Which of the crystals that contain strontium has the wanted longitudinal speed of sound

We look for a crystal with a longitudinal speed of sound of 9.5 km/s, allowing 0.1 km/s, among 8 crystals that contain strontium. One candidate at a time is calculated with r2SCAN in GPAW 26.7.0.

For each candidate, the mean nearest-neighbour distance is already known from previous calculations:

```
candidate             mean nearest-neighbour distance (Å)
Sr2Si (antifluorite)                                3.305
SrS (rock salt)                                     3.022
Sr3AsBr3 (Pm-3m)                                    3.129
SrTe (rock salt)                                    3.351
SrGaGeH (P3m1)                                      2.128
SrB6 (Pm-3m)                                        1.902
Sr2CaAsBr3 (P4/mmm)                                 3.052
SrSe (rock salt)                                    3.136
```

For crystals that contain strontium, previous results suggest a simple guide: where the mean nearest-neighbour distance is larger, the longitudinal speed of sound is mostly lower. The candidates are picked with this in mind.

The first calculation, for SrGaGeH, gives a longitudinal speed of sound of 4.7 km/s.

That is too low, so the next candidate has a smaller mean nearest-neighbour distance: SrB6, with 1.902 Å. It gives 9.5 km/s.

The search ends with this crystal, after two runs.